The task is to find the strain along [1-100] under uniaxial stress at which CrMoN2 (P-3m1) has a Fermi velocity of 4.467 ×10⁵ m/s, to within 0.008 ×10⁵ m/s, using calculations with PBE in Quantum ESPRESSO 7.5. The structures entering these calculations come from an earlier relaxation with PBEsol. Only 0, +0.75, +1.5 and +2.25 % are available as settings for the runs, and any answer must be chosen from among them.

At 0 %, where we start, the calculation gives 4.519 ×10⁵ m/s.

Since the first run already sat at an end of the range and came out too high, the search can only move the other way. +0.75 % gives 4.471 ×10⁵ m/s. At +0.75 % the result of 4.471 ×10⁵ m/s lies within the tolerance, and after two runs the search is complete.